This section searches for the strain along [100] under uniaxial stress that brings the density of Nb2CN (C2/m) to 7.823 g/cm³, within 0.010 g/cm³. All runs use PET-MAD-S 1.6 in UPET. Only the settings 0, +1.5, +3 and +4.5 % are open to us for calculations.

We begin with a run at 0 %, which gives 7.849 g/cm³. So far the result is too high. We know that stretching a crystal usually lowers its density. This points to +3 %, which yields 7.735 g/cm³. Since the results at 0 % and +3 % bracket the target, we choose +1.5 %, which lies between them, and obtain 7.792 g/cm³. Settings 0 % and +1.5 % sit next to each other, and their results enclose 7.823 g/cm³. Neither one is close enough, so the search ends without a match. The nearest result comes from 0 % (7.849 g/cm³). Interpolating linearly between them gives about +0.7 %.